There are 15 crystals that contain indium to choose from, and the one wanted has a mean nearest-neighbour distance of 2.2264 Å, to within 0.0300 Å. Its mean nearest-neighbour distance is found by calculations with r2SCAN+rVV10 in the unnamed plane-wave code, done for one candidate after another. Before the search starts, the mean atomic mass of each candidate is known. The values are given below.

```
candidate	mean atomic mass (u)
InB2As3 (Fmm2)	60
In2Co6CN (Fm-3m)	61
GaInAs2 (Amm2)	84
ScZn2Al2InO8 (C2/m)	34
Y2InN3 (P4/mmm)	56
GaInSb2 (P3m1)	107
InBi (P4/nmm)	162
Sc2Ga5InN8 (P-42m)	42
In8Te2Se3S3 (P3m1)	94
Ga3InTeSe3 (P3m1)	86
YScInN3 (I4mm)	48
In2CdGeO4 (P-3m1)	60
In2NiCu7Ag2 (Pmm2)	79
Lu3GaInN5 (R3m)	78
Sc4InN5 (C2/m)	36
```

The choice of candidates was guided by a trend seen in earlier results for crystals that contain indium: those with a higher mean atomic mass mostly have a larger mean nearest-neighbour distance.

YScInN3 is calculated first, with a result of 2.2647 Å.

The result lies above the target, so Sc4InN5 is tried next, as its mean atomic mass is lower (36 u). It gives 2.2217 Å.

Since this lies within the tolerance, this crystal is the one being searched for.